**How the biaxial strain in the (001) plane sets the in-plane stress of MnCdTe2 (Cm)**

We want to find the biaxial strain in the (001) plane at which the in-plane stress of MnCdTe2 (Cm) reaches 0.7 GPa, within 0.1 GPa. To answer this, we run r2SCAN calculations in VASP. The settings open to us are limited to -2, -1, +1 and +2 %, so only these can be considered.

The first run, at -1 %, gives -0.7 GPa.

We know that more stretching needs more tensile stress. With the current value too low, this points to +1 % as the next setting, and the run there gives 0.6 GPa. That lies close enough to the target of 0.7 GPa, and the search is complete after two runs.